The aim was to find the biaxial strain in the (001) plane at which the density of HfGeO4 (Cmmm) reached 7.784 g/cm³, within 0.020 g/cm³. Calculations with PBEsol in Quantum ESPRESSO were used. Runs were possible only at 0, +1, +2 and +3 %.

A first calculation at 0 % returned 7.938 g/cm³. It is known that stretching a crystal usually lowers its density. Because the current value was too high, +1 % was chosen next. It gave 7.830 g/cm³. The result moved toward the target but fell short. A run further on, at +2 %, gave 7.721 g/cm³. Between +1 % and +2 %, adjacent among the available settings, the result passed through 7.784 g/cm³. Neither run was within the tolerance, however. The best was +1 % (7.830 g/cm³). Linear interpolation placed the target at roughly +1.4 %.

All runs described above are listed below in the order in which they were made.

```
strain (%)  density (g/cm³)
0                     7.938
1                     7.830
2                     7.721
```